The task here is to find the share of Sb replaced by As at which the lattice parameter c of Al2GaInSb4 (Pm) comes to 7.619 Å, within 0.020 Å. We answer it by calculation with PET-OMat-S in UPET 0.3.1. For this question the available settings are 0, 25, 50 and 75 %, and the answer must be drawn from among them.

The first run, at 0 %, gives 7.753 Å. The first run used a setting at one end of the available range, and its value came out too high. Only the settings on one side of it therefore remain, and the next is 50 %, which gives 7.470 Å. A linear estimate from the last two runs places the target near 24 %. We take the nearest available setting, 25 %, and obtain 7.616 Å. The result meets the target of 7.619 Å within the tolerance, which ends the search after three runs.

For reference, the runs are gathered below in the sequence in which they were performed.

\begin{tabular}{lr}
\hline
share replaced (\%) & c (Å) \\
\hline
0 & 7.753 \\
50 & 7.470 \\
25 & 7.616 \\
\hline
\end{tabular}